Which of 15 films with (001) faces has an electron affinity of 3.991 eV, within 0.100 eV? The electron affinity is calculated for one candidate at a time with PBE in VASP 6.6.1. Earlier calculations give the mean nearest-neighbour distance of each candidate:

| candidate | crystal structure | film | mean nearest-neighbour distance (Å) |
|---|---|---|---|
| LaNbO4(001) | I4_1/a | 8.8 Å | 1.962 |
| LuN(001) | – | 10 Å, Lu at the surface | 2.293 |
| ScN(001) | rock salt | 4.5 Å | 2.136 |
| LuNbO4(001) | P2/c | 10.5 Å | 1.943 |
| Si5S2O8(001) | – | 9 Å, S at the surface | 1.667 |
| GeO2(001) | Pa-3 | 7.1 Å | 1.840 |
| Ba2SnO4(001) | I4/mmm | 6.7 Å | 2.313 |
| YN(001) | rock salt | 9.8 Å | 2.351 |
| CsCl(001) | rock salt | 3.5 Å | 3.538 |
| SiGeO4(001) | P2/c | 7.0 Å | 1.715 |
| TlI(001) | rock salt | 14.2 Å | 3.406 |
| MgC2(001) | I4/mmm | 8.4 Å | 1.573 |
| Ba2HfO4(001) | I4/mmm | 13.5 Å | 2.291 |
| ZrO2(001) | P4_2/mnm | 8.2 Å | 2.020 |
| CsRb2Cl3(001) | – | 11 Å, Rb at the surface | 3.395 |

Within films with (001) faces, earlier results link a larger mean nearest-neighbour distance to a smaller electron affinity in most cases. This points the search to the next candidate.

We begin with LuN(001). Its electron affinity comes out as 2.974 eV.

Since the value falls short of the target, GeO2(001) follows, with a smaller mean nearest-neighbour distance of 1.840 Å. It yields 6.558 eV.

A straight line through the last two results puts the target at a mean nearest-neighbour distance of about 2.164 Å. Of the remaining candidates, ScN(001) comes nearest, with 2.136 Å, and it gives 2.853 eV.

Based on a straight line through the last two values, the target lies at a mean nearest-neighbour distance of approximately 2.045 Å. The closest candidate not yet calculated is ZrO2(001), at 2.020 Å, and its result is 2.198 eV.

The calculation for ZrO2(001) moved away from the target. The mean nearest-neighbour distance is therefore not the only guide, but the search goes on. To raise the result, we choose LuNbO4(001), whose mean nearest-neighbour distance of 1.943 Å is smaller. The calculation gives 4.022 eV.

That settles the search: this crystal is the one wanted.